Matching a prescribed formation energy within a set of crystals that contain magnesium

I want to find, among 12 crystals that contain magnesium, one with a formation energy of -1.530 eV/atom, within 0.100 eV/atom. I compute the candidates one after another with MACE-MPA-0 in MACE. Known values of the mean nearest-neighbour distance, from earlier calculations, for each candidate:

| candidate | structure | mean nearest-neighbour distance (Å) |
|---|---|---|
| Mg2SO | I-42d | 2.13 |
| Mg3Si2GeAs6 | P31m | 2.43 |
| Mg4ZnCdO6 | P1 | 2.00 |
| MgSi2GeP4 | I-4 | 2.34 |
| MgAu2 | I4/mmm | 2.86 |
| MgCu2O4 | spinel | 2.00 |
| Mg5HgTe6 | P3m1 | 2.82 |
| MgHgO2 | Amm2 | 2.15 |
| Mg2Zn2CdO5 | Cm | 2.01 |
| Mg7ZnO8 | Cmmm | 2.12 |
| LaLuMgSe4 | I4mm | 2.63 |
| Mg2ScTaO6 | Pmm2 | 1.93 |

For crystals that contain magnesium, earlier results show the mean nearest-neighbour distance and the formation energy mostly rising together: a larger mean nearest-neighbour distance, a higher formation energy. I choose the candidates with this in mind. Run 1: Mg7ZnO8, with a formation energy of -2.662 eV/atom. Too low. The next candidate has a larger mean nearest-neighbour distance: Mg3Si2GeAs6 (2.43 Å). The result is -0.176 eV/atom. From a straight line through the previous two points, I expect the target at a mean nearest-neighbour distance of roughly 2.26 Å. I calculate MgSi2GeP4 (2.34 Å), the nearest one left, and obtain -0.171 eV/atom. The result for MgSi2GeP4 went against the expected direction, so the mean nearest-neighbour distance is not all that matters. I carry on with the search. Since the result exceeds the target, I choose Mg2SO, with a smaller mean nearest-neighbour distance of 2.13 Å. It yields -1.917 eV/atom. Drawing a straight line through the last two results gives a mean nearest-neighbour distance of about 2.18 Å for the target. Of those left, MgHgO2 is closest, at 2.15 Å. The result is -1.464 eV/atom. That matches the target of -1.530 eV/atom within the tolerance, and I stop after five runs.